Choice of strain along [0001] under uniaxial stress for a required density in InSb (wurtzite)

This memo tracks a search on InSb (wurtzite). The strain along [0001] under uniaxial stress is varied until the density is 5.58 g/cm³ within 0.01 g/cm³. All runs use SCAN in VASP 6.6.1. The calculations cover -2.4, -1.2, 0, +1.2 and +2.4 %. No other settings are available.

Start at +1.2 %. Result: 5.62 g/cm³.

The value so far is too high. Since stretching a crystal usually lowers its density, the next setting is +2.4 %. It gives 5.58 g/cm³.

The target was 5.58 g/cm³. This result is within the tolerance, so the search stops.